At which biaxial strain in the (100) plane does the volume per atom of AsPO4 (Pnma) reach 12.534 Å³, to within 0.020 Å³? Calculations with rev-vdW-DF2 in VASP answer this. Runs are possible only at -3, -2, -1 and 0 %.

The search begins at -1 %, which gives 12.389 Å³. So far the result is too low. It is known that stretching a crystal usually gives it more volume. The search therefore moves to 0 %, which gives 12.525 Å³. That meets the target of 12.534 Å³ within the tolerance, so no further runs are needed.